The search concerns TaNbN2 (P-6m2): which biaxial strain in the (11-20) plane gives a minimum optical phonon frequency of 149.8 cm⁻¹, within 1.0 cm⁻¹? It is carried out with PET-MAD-S 1.6 in UPET 0.3.1. Runs can be performed at the following settings only: 0, +1, +2 and +3 %.

A first run at +3 % gives 138.2 cm⁻¹. An extreme setting was used first and produced a result below the target. Only one side of the range is left to search. +1 % gave 147.6 cm⁻¹. The step went the right way and fell short, so 0 % is tried next. It gives 152.4 cm⁻¹. 0 % and +1 % are neighbouring settings. The target of 149.8 cm⁻¹ lies between their results, but neither is within the tolerance. The closest is +1 %, with 147.6 cm⁻¹. Linear interpolation between the two results puts the target at about +0.5 %.

The table below lists the runs described above, in the sequence in which they were performed.

<table>
<tr><th>strain (%)</th><th>min. optical phonon at Γ (cm⁻¹)</th></tr>
<tr><td>3</td><td>138.2</td></tr>
<tr><td>1</td><td>147.6</td></tr>
<tr><td>0</td><td>152.4</td></tr>
</table>